## Identification of a crystal with a specified band gap among crystals that contain selenium

The objective was a band gap of 2.240 eV, within 0.090 eV, from one of 13 crystals that contain selenium. Candidates were calculated one after another in GPAW with HSE06@PBE. The crystal structures had been relaxed with PBEsol beforehand. The candidates and their known mean atomic mass were as follows.

```
candidate,structure,mean atomic mass (u)
MgZnSe2,Cm,62
SiPb2Se4,P2_1/c,108
WPbSe4,I4_1/a,118
Mg3ZnSe3S,Amm2,51
Mg5HgTe3Se2S,Cm,75
Rb2AlInSe4,I-42m,79
NbAg3Se4,P-43m,92
Ge6Te3Se2S,C2/m,84
Be2HgSeS2,Imm2,60
SeO2,P4_32_12,37
Mg4Te3Se,P-4m2,70
Zn4TeSe3,Amm2,78
InSe,Pnnm,97
```

The candidates were ordered using a trend found in earlier results for crystals that contain selenium: those with a higher mean atomic mass mostly had a smaller band gap.

A first calculation for MgZnSe2 returned 2.826 eV.

Since the value exceeded the target, Mg5HgTe3Se2S was chosen for its higher mean atomic mass of 75 u. The result was 2.184 eV.

This crystal fulfilled the target, 2.240 eV, and the search ended after two runs.